I want to find which of the 12 crystals of space group P4/mmm that contain nitrogen reaches a Young's modulus of 315.87 GPa, within 9.00 GPa. To answer this I calculate one candidate at a time with MACE-MPA-0 in MACE 0.3.16.

I collected the formation energy of the candidates from earlier calculations in the following table.

| candidate | formation energy (eV/atom) |
|---|---|
| Li5HfAs2N | -0.7892 |
| ZrGeN2 | -0.4602 |
| Ni8CN | 0.1050 |
| TiAlN2 | -1.3378 |
| HfNbCN | -1.2027 |
| MnFe3N | -0.1015 |
| Cu6PdRhN2 | 0.2097 |
| TiNbN2 | -1.3499 |
| Ca3GaN3 | -0.7391 |
| HfTiN2 | -1.7802 |
| Hf3NbN4 | -1.6191 |
| ZrTi2MoN4 | -1.3589 |

Earlier results for crystals of space group P4/mmm that contain nitrogen show that those with a higher formation energy mostly have a lower Young's modulus. This relation guides the choice among the candidates.

1. I began with Ca3GaN3. Its Young's modulus comes out as 98.91 GPa.
2. Below the target, so next comes HfTiN2, whose formation energy is lower at -1.7802 eV/atom. It gives 351.70 GPa.
3. A linear estimate from the last two results points to a formation energy near -1.6326 eV/atom. The closest remaining crystal is Hf3NbN4, at -1.6191 eV/atom, which gives 316.44 GPa.

The result meets the target value 315.87 GPa, so this is the crystal I was looking for.